Locating a target minimum direct gap among crystals of three elements

Which of 9 crystals of three elements has a minimum direct gap of 1.38 eV, within 0.05 eV, is determined with r2SCAN+D3(BJ) in VASP 6.6.1, the minimum direct gap being calculated for one candidate at a time. Earlier calculations give the following values of the mean nearest-neighbour distance for the candidates.

```
candidate,mean nearest-neighbour distance (Å)
In2TeSe (P-6m2),2.7393
BiSbTe3 (C2/m),3.0424
SnPbS4 (P3m1),2.6235
Hf2TiS6 (P-3m1),2.4980
Ga3InSe4 (P3m1),2.4960
MgSnO3 (P4mm),1.9988
Mg4SiGe (R-3m),2.7257
NbS2Cl2 (C2/m),2.3224
MgGeH6 (R-3),1.6936
```

Earlier results for crystals of three elements indicate that a larger mean nearest-neighbour distance mostly comes with a smaller minimum direct gap, and the candidates are chosen with this in mind.

For SnPbS4, taken first, the minimum direct gap is found to be 0.98 eV. The value lies below the target. The next candidate, NbS2Cl2, has a smaller mean nearest-neighbour distance (2.3224 Å) and yields 1.67 eV. Linear estimation from the last two results gives a mean nearest-neighbour distance of about 2.4489 Å. The nearest remaining candidate, Ga3InSe4 (2.4960 Å), is calculated and gives 1.12 eV. From the results so far and the rule that guided the search, the wanted crystal is expected to have a mean nearest-neighbour distance between 2.3224 Å and 2.4960 Å. No untried candidate falls in this range, so the search is ended here. The closest result was obtained for Ga3InSe4, with 1.12 eV.